Which of 16 crystals of space group P3m1 has a density of 3.63 g/cm³ within 0.30 g/cm³? Candidates are calculated one at a time with r2SCAN+SOC in the unnamed plane-wave code. Each candidate's mean atomic mass is available in advance, as listed:

| candidate | mean atomic mass (u) |
|---|---|
| Al3Ga5N8 | 34 |
| In3SbAsP | 95 |
| Si5GeC6 | 24 |
| HfMo2SiC4 | 56 |
| ZrHf2WN4 | 86 |
| Si5SnC6 | 28 |
| TiWC | 81 |
| ZrCdSeC | 74 |
| Ga5In3N8 | 50 |
| Cd4SeS3 | 78 |
| WSiN2 | 60 |
| MgPb5Te3Se3 | 140 |
| Ta2V2CN | 82 |
| TiNb2SiC4 | 39 |
| ZrHf2VN4 | 69 |
| ZrHfTaN3 | 82 |

Earlier results for crystals of space group P3m1 show that a higher mean atomic mass mostly goes with a higher density. This guides the choice among crystals of space group P3m1.

First run: Al3Ga5N8, giving 5.10 g/cm³. The result is above the target, so the next candidate has a lower mean atomic mass: Si5GeC6, at 24 u. It gives 3.73 g/cm³. This crystal is the one sought. The search is complete.